At what biaxial strain in the (110) plane does HgPbSe2 (P-4m2) have a band gap of 0.72 eV, within 0.01 eV? Calculations with HSE06 in VASP answer this. Calculations are available only at the following settings: 0, +1, +2 and +3 %.

A first calculation at 0 % returns 0.78 eV. Too high a value at the very first setting, which lies at one end of the range, leaves settings on one side only. Of these, +1 % is tried next and gives 0.76 eV. Drawing a straight line through the two latest results puts the target near +3.0 %. At +3 %, the nearest setting, the result is 0.67 eV. A straight line through the last two runs reaches the target at about +1.9 %. The nearest available setting is +2 %, which gives 0.72 eV. Here the result is close enough to 0.72 eV to fall within the tolerance, which ends the search.